### Target minimum direct gap among crystals of space group P3m1

Which of 9 crystals of space group P3m1 has a minimum direct gap of 1.4 eV, to within 0.1 eV? Calculations with HSE06 in VASP 6.6.1, one candidate at a time, answer this. Before these calculations, all structures had been relaxed using r2SCAN. The following table lists the candidates together with their mean atomic mass, known beforehand.

```
candidate,mean atomic mass (u)
Lu2YSc3O9,48
Zn6Te3Se2S,80
Zn3CdSe2S2,66
Zn4Te2SeS,78
Al6SbAs5,55
Zn2CdTeSe2,88
LaAlO3,43
AlB2PN2,18
Zn2CdHg3Se6,110
```

In earlier work on crystals of space group P3m1, the minimum direct gap has generally been smaller where the mean atomic mass is higher, so we pick candidates with that in mind.

The search begins with Zn3CdSe2S2, giving 2.4 eV. Too high, then, so we look for a higher mean atomic mass and pick Zn4Te2SeS (78 u). The result is 1.5 eV. This is the crystal we were looking for, so the search ends here.